## Adjustment of biaxial strain in the (0001) plane to set the band gap of GaIn3Se3S (P3m1)

At what biaxial strain in the (0001) plane does the band gap of GaIn3Se3S (P3m1) equal 0.772 eV to within 0.040 eV? This is determined by PBE+D3(BJ) calculations in VASP. Runs can be performed at -1.5, 0, +1.5 and +3 %, and at no other setting.

Starting at 0 %, the result is 0.463 eV. Since the result lies below the target and one run fixes no direction, a further run is made at -1.5 %. It yields 0.744 eV. The tolerance is met, and no further runs are needed. The search took two runs.